Calculations with GLLB-SC in GPAW 26.7.0, done one candidate at a time, were used to find which of 13 crystals that contain nitrogen has a band gap of 2.67 eV, within 0.10 eV. All calculations use structures relaxed previously with PBEsol. Mean atomic mass is available for all candidates beforehand:

| candidate | structure | mean atomic mass (u) |
|---|---|---|
| CdGeN2 | R-3m | 53.3 |
| Mg2GeSnN4 | Pc | 37.0 |
| ScAl2N3 | P-3m1 | 23.5 |
| Si5GeN8 | R-3m | 23.2 |
| ZrSi5N8 | F-43m | 24.6 |
| YSc2AlN4 | C2 | 32.7 |
| Sr2ZrHfN4 | C2/m | 62.6 |
| AlGa2N3 | I-4m2 | 34.7 |
| Mg2SiSnN4 | I-4 | 31.4 |
| Ga3P2N | Cmc2_1 | 47.5 |
| MgGeN2 | I-42d | 31.2 |
| Ca2BrN | R-3m | 43.5 |
| Zr3Si3N8 | C2 | 33.6 |

Earlier results for crystals that contain nitrogen show that those with a higher mean atomic mass mostly have a smaller band gap. That guides the choice here.

Mg2GeSnN4 first: 3.45 eV.

Since the value is too high, a higher mean atomic mass is needed. Ca2BrN, with 43.5 u, gives 4.89 eV.

The result for Ca2BrN moved away from the target, against the rule of thumb, so mean atomic mass is not the only factor. Since the value is too high, a higher mean atomic mass is needed. Sr2ZrHfN4, with 62.6 u, gives 1.72 eV.

A linear estimate through the last two runs gives about 56.9 u in mean atomic mass. The closest candidate not yet run is CdGeN2, at 53.3 u. It gives 0.82 eV.

CdGeN2 breaks the expected trend, which shows that mean atomic mass does not account for everything. Since the value is too low, a lower mean atomic mass is needed. Ga3P2N, with 47.5 u, gives 2.64 eV.

That is close enough to 2.67 eV to be within the tolerance, so this crystal is the one sought.